## Searching crystals that contain tellurium for a given density

We are looking among 11 crystals that contain tellurium for one with a density of 7.35 g/cm³, give or take 0.10 g/cm³. Each candidate is calculated separately with PBE+SOC in the unnamed code.

Here is the mean atomic mass of every candidate, which we know beforehand.

| candidate | structure | mean atomic mass (u) |
|---|---|---|
| PbTe | rock salt | 167.40 |
| PbTe | CsCl type | 167.40 |
| CdTe | rock salt | 120.00 |
| BiTe3 | R3m | 147.94 |
| ScTe2 | fluorite | 100.05 |
| Ba2TeS | R-3m | 108.58 |
| CdTe | zinc blende | 120.00 |
| HgTe | I-4m2 | 164.09 |
| HgTe | zinc blende | 164.09 |
| BeTe | zinc blende | 68.31 |
| BaTe | rock salt | 132.47 |

Among crystals that contain tellurium, a higher mean atomic mass has mostly gone with a higher density in earlier results. That guides which candidate we try.

1. For PbTe (rock salt), the first candidate, the density is 7.86 g/cm³.
2. Too high. We move to a lower mean atomic mass and take HgTe (I-4m2), with 164.09 u, which gives 9.47 g/cm³.
3. HgTe (I-4m2) went the wrong way despite its mean atomic mass. So mean atomic mass alone does not decide it, and the search goes on. Since that is too high, we choose CdTe (rock salt), with a lower mean atomic mass of 120.00 u, and obtain 6.91 g/cm³.
4. A linear estimate through the last two points suggests a mean atomic mass near 127.58 u. BaTe, with 132.47 u, is the nearest candidate left, and it gives 4.99 g/cm³.
5. The result for BaTe moved away from the target, against the rule of thumb, so mean atomic mass is not all that counts. We continue. Since that is too low, we choose BiTe3, with a higher mean atomic mass of 147.94 u, and obtain 7.34 g/cm³.

This is the crystal we were after, found after five runs.